**Share of Se replaced by S and the band gap of Mg5TeSe4 (I4/m)**

Question: at which share of Se replaced by S does the band gap of Mg5TeSe4 (I4/m) reach 2.700 eV, within 0.040 eV? Answered by calculations with HSE06 in VASP. Only the settings 0, 25, 50, 75 and 100 % are available for calculation.

Starting at 25 %: 2.370 eV. Below the target, with no direction known from a single run. Run 2, at 75 %: 2.721 eV. This is within the tolerance, and the search ends.